**Searching films with (11-20) faces for a target electron affinity**

We search 10 films with (11-20) faces for an electron affinity of 3.696 eV, within 0.100 eV, calculating one candidate at a time with PBEsol in GPAW 26.7.0. Earlier calculations give the band gap of each candidate:

```
candidate,crystal structure,film,band gap (eV)
Sr2SO(11-20),R-3m,5.9 Å,1.57
NaInS2(11-20),R-3m,7.6 Å,2.27
CsLuS2(11-20),P6_3/mmc,3.9 Å,2.89
NaYSO(11-20),P3m1,4.2 Å,2.70
Al2B3SbN6(11-20),–,"9 Å, Sb at the surface",3.05
Ge2Sn(11-20),P-3m1,"8.4 Å, H-capped",0.75
AlInSbAs(11-20),R3m,6.5 Å,0.20
BiSb(11-20),R3m,13.3 Å,0.18
GaInSb2(11-20),R3m,6.7 Å,0.00
Zn2HgTe2Se(11-20),P3m1,4.3 Å,1.92
```

Earlier results for films with (11-20) faces show that those with a larger band gap mostly have a smaller electron affinity. This guides the choice among the candidates. We begin with NaYSO(11-20). Its electron affinity comes out as 2.201 eV. This is too low, so a crystal with a smaller band gap is next: Ge2Sn(11-20), with 0.75 eV. It gives 3.738 eV. This crystal is therefore the one sought, and the search ends after two runs.